## ZnSe (zinc blende): the share of Se replaced by S needed for a wanted Young's modulus

The aim is to find the share of Se replaced by S at which ZnSe (zinc blende) has a Young's modulus of 73 GPa, to within 1 GPa. I use PET-OMAD-S in UPET. The settings I can compute are limited to 0, 25, 50, 75 and 100 %.

My first run is at 75 %. It gives 84 GPa. Too high so far. I probe 100 % to see which way the value moves, and obtain 87 GPa. Since the last step went the wrong way, the next run is at 50 %. The result is 80 GPa. That moved toward the target without reaching it. The next run is further on, at 25 %, and gives 76 GPa. A linear estimate from the two latest runs gives about 6 %. The closest setting I can use is 0 %. It gives 73 GPa. This result lies within the tolerance of the target, and I stop after five runs.